**Following the pressure of Mg2Sn (Fm-3m) as the uniaxial strain along z changes, up to the target value**

We want the uniaxial strain along z at which Mg2Sn (Fm-3m) has a pressure of -1.1 GPa, give or take 0.1 GPa. To find it we run PBE calculations with the unnamed code. Keep in mind, though, that runs are possible at -3, -2.5, -2, -1.5, -1, -0.5, +0.5, +1, +1.5, +2, +2.5 and +3 % and nowhere in between.

Beginning at -0.5 %, the result is 0.2 GPa. What we have so far is too high. Physics helps here: stretching a crystal lowers the pressure in it. Following that, the next setting is +2.5 %, and it gives -0.9 GPa. Following a straight line through the last two results lands us near +3.05 %. Running at the closest setting, +3 %, we get -1.1 GPa. That result is within the tolerance, and the search ends.